# Searching crystals of space group F-43m that contain bismuth for a wanted mean nearest-neighbour distance

The task here is to pick out, from 8 crystals of space group F-43m that contain bismuth, one with a mean nearest-neighbour distance of 2.945 Å to within 0.040 Å. The mean nearest-neighbour distance is calculated one crystal after another, using r2SCAN in the unnamed plane-wave code. For reference, the mean atomic mass of each candidate, known beforehand:

| candidate | mean atomic mass (u) |
|---|---|
| BaNaHfBiO6 | 64.4 |
| Li2HgBi | 105.9 |
| BaLiBiTeO6 | 57.7 |
| BaNaTiBiO6 | 51.3 |
| Li2AgBi | 82.7 |
| BaNaZrBiO6 | 55.7 |
| Rb2KBi | 104.8 |
| Li2AuBi | 105.0 |

Earlier results for crystals of space group F-43m that contain bismuth show that those with a higher mean atomic mass mostly have a larger mean nearest-neighbour distance as well. That guides which candidate to try.

I started with Li2HgBi, which gives a mean nearest-neighbour distance of 3.097 Å.

That's too high, so next is a crystal with a lower mean atomic mass: Rb2KBi, at 104.8 u. It gives 3.831 Å.

Against the rule of thumb, Rb2KBi moved away from the target. Mean atomic mass is a guide, not the whole story. Since the value is too high, we choose BaNaHfBiO6, with a lower mean atomic mass of 64.4 u, and obtain 2.240 Å.

The last two results, joined by a straight line, point to a mean atomic mass of about 82.3 u. Among the candidates left, Li2AgBi is nearest, with 82.7 u, and gives 2.941 Å.

This crystal fits the target of 2.945 Å. The search ends here.